# Matching a required mean nearest-neighbour distance within crystals that contain silicon

Among 11 crystals that contain silicon, which one has a mean nearest-neighbour distance of 2.68 Å to within 0.04 Å? I find out by calculating candidates one by one with LDA, in VASP.

I list the candidates with their mean atomic mass, which is known in advance.

```
candidate,mean atomic mass (u)
TaWSiC (R3m),101
TiSi2C3 (I-4m2),23
Si2GeO6 (C222),25
HfSi2 (Immm),78
CdSiBi2 (P-4m2),140
Si7Sn (R3),39
HfSi (NiAs type),103
SiC (rock salt),20
HfSiC2 (Cm),58
SiO2 (P2_13),20
Co3RuSi8 (Cmmm),42
```

The choice is guided by a trend seen earlier for crystals that contain silicon. Where the mean atomic mass is higher, the mean nearest-neighbour distance is mostly larger as well.

I start with TaWSiC and obtain 2.26 Å. Since the result lies below the target, I choose a candidate with a higher mean atomic mass. It is CdSiBi2 (140 u), and the result is 2.92 Å. Since the result lies above the target, I choose a candidate with a lower mean atomic mass. It is HfSi (103 u), and the result is 2.68 Å. So this is the crystal the search was meant to find.